In this exercise we search among 11 crystals that contain tellurium for one whose band gap is 1.15 eV within 0.20 eV. Each candidate is calculated in turn with HSE06 in the unnamed code. The calculations were done on structures relaxed beforehand with a separate method, r2SCAN. Before any calculation, the mean atomic mass of all candidates is known. It is listed below.

<table>
<tr><th>candidate</th><th>structure</th><th>mean atomic mass (u)</th></tr>
<tr><td>MgGe2TeO6</td><td>Fm-3m</td><td>39</td></tr>
<tr><td>CdPbTe2</td><td>Pmc2_1</td><td>144</td></tr>
<tr><td>TlAgTe</td><td>P-6m2</td><td>147</td></tr>
<tr><td>Sr2NiTeO6</td><td>Immm</td><td>46</td></tr>
<tr><td>Ba2MgTeO6</td><td>Fm-3m</td><td>52</td></tr>
<tr><td>Hg3SnTe2S2</td><td>P4/mmm</td><td>130</td></tr>
<tr><td>HgSn2Pb3Te6</td><td>C2/m</td><td>152</td></tr>
<tr><td>MgPb2Te2Se</td><td>I4/mmm</td><td>129</td></tr>
<tr><td>Ag2SnTe3</td><td>Cmc2_1</td><td>120</td></tr>
<tr><td>Pd2Te3</td><td>R-3</td><td>119</td></tr>
<tr><td>GeTe</td><td>R3m</td><td>100</td></tr>
</table>

For crystals that contain tellurium, earlier results indicate that mean atomic mass and band gap mostly run against each other. A higher mean atomic mass tends to mean a smaller value of band gap, and we let this steer the search. First we calculate Ba2MgTeO6 and obtain a band gap of 3.94 eV. Since the result is too high, we choose MgPb2Te2Se, whose mean atomic mass of 129 u is higher. The calculation gives 1.09 eV. The result meets the condition, so this is the crystal sought, found after two runs.